This entry records a search over biaxial strain in the (001) plane for Ge6Te5Se (Cm). The target is a volume per atom of 27.008 Å³, within 0.060 Å³, and each run is an r2SCAN calculation in VASP. The available runs cover -2, -1, 0, +1 and +2 % and nothing in between.

My first calculation is at +1 %. It gives 27.603 Å³. At this point the value was too high, and it is known that stretching a crystal usually gives it more volume. Following that, I tried 0 %, which gave 27.288 Å³. From a straight line through the last two runs I expect the target near -0.9 %, so I go to -1 %, the closest available. The result is 26.981 Å³. This result meets the target within the tolerance, and three runs were enough.

Each run discussed in this entry appears in the following table, in the order it was made.

```
strain (%)  volume per atom (Å³)
1                         27.603
0                         27.288
-1                        26.981
```